We want the biaxial strain in the (100) plane that brings the mean nearest-neighbour distance of Ga3AlAs4 (Pmm2) to 2.4664 Å, with a tolerance of 0.0020 Å. To find it, we run calculations with GFN1-xTB in tblite 0.8.0 at several settings. The available settings are limited to -2, -1, 0, +1 and +2 %.

Our first try is at 0 %, and it comes out at 2.4578 Å. The current value is too low, and stretching a crystal usually moves its atoms apart. Both together point to +2 % as the next setting. Running it gives 2.4759 Å. Drawing a straight line through the last two points, we expect the target near +1.0 %. We run the closest setting, +1 %, and get 2.4677 Å. We are within the tolerance now, and the search stops.

The runs described above are summarised below, from first to last.

| strain (%) | mean nearest-neighbour distance (Å) |
|---|---|
| 0 | 2.4578 |
| 2 | 2.4759 |
| 1 | 2.4677 |